Which of 15 crystals that contain lead has a mean nearest-neighbour distance of 2.63 Å, within 0.05 Å? We calculate the mean nearest-neighbour distance for one candidate at a time, with PBE in CP2K 2026.2. The table gives the known mean atomic mass of each candidate.

```
candidate          structure  mean atomic mass (u)
SiPbO4                  P2_1                 49.88
Pb2Bi                 P6/mmm                207.79
GeSnPb7C7               P3m1                107.86
BaHgPbSe3                P-6                130.34
Si4Ge6SnPb                Cm                 72.84
YNbPb2O6               Fm-3m                 69.22
NbAlPb2O6               Amm2                 63.03
VPbS3       cubic perovskite                 70.86
PbSb2P2I2                R3m                109.50
Rb2SnPbBr6            P4/mmm                 97.63
CsPbF3                I4/mcm                 79.42
LaNi2PbS6              Fm-3m                 65.59
TiSnPb2O6             P4/mmm                 67.70
CaTi2PbO6             P4/mmm                 43.90
SnPbTeSe                  Cm                133.12
```

We draw on earlier results for crystals that contain lead. In these, a higher mean atomic mass mostly means a larger mean nearest-neighbour distance. That steers the choice. We start with Pb2Bi. The result is 3.34 Å. Above the target. Next comes SnPbTeSe, with a lower mean atomic mass of 133.12 u. It gives 3.05 Å. The result lies above the target. The next candidate needs a lower mean atomic mass. We take Rb2SnPbBr6 (97.63 u) and get 3.20 Å. Rb2SnPbBr6 breaks the rule of thumb. Its result moves away from the target. The mean atomic mass alone does not decide. We continue. We need a lower value, so we move to a lower mean atomic mass. CaTi2PbO6 has 43.90 u and gives 2.12 Å. The last two results give a linear estimate: a mean atomic mass of about 69.27 u. We take YNbPb2O6, at 69.22 u, as the nearest remaining candidate. It gives 2.22 Å. Too low. CsPbF3 has a higher mean atomic mass, 79.42 u. Its result is 2.61 Å. This crystal fits the target of 2.63 Å. We end the search here.